At which pressure does the minimum direct gap of Rb2SnBr6 (Fm-3m) reach 1.960 eV, within 0.020 eV? We answer this with HSE06@PBE calculations in GPAW 26.7.0. Before the calculations, the structures were relaxed using PBEsol. Runs can be performed at 0, 1, 2, 3 and 4 GPa, but not at any intermediate setting.

A first run at 0 GPa gives 2.199 eV. The first run used an end setting of the range and gave a value that is too high, so only settings on one side remain. We therefore continue with 2 GPa, which gives 1.911 eV. The results at 0 GPa and 2 GPa bracket the target. At 1 GPa, between the two, we obtain 2.016 eV. Between the neighbouring settings 1 GPa and 2 GPa the result passes through 1.960 eV, yet neither run falls within the tolerance. Of the two, 2 GPa is closer, giving 1.911 eV. Interpolating linearly, we expect the target at roughly 1.5 GPa.

All the runs described above appear in the following table, in the order in which they were made.

| pressure (GPa) | minimum direct gap (eV) |
|---|---|
| 0 | 2.199 |
| 2 | 1.911 |
| 1 | 2.016 |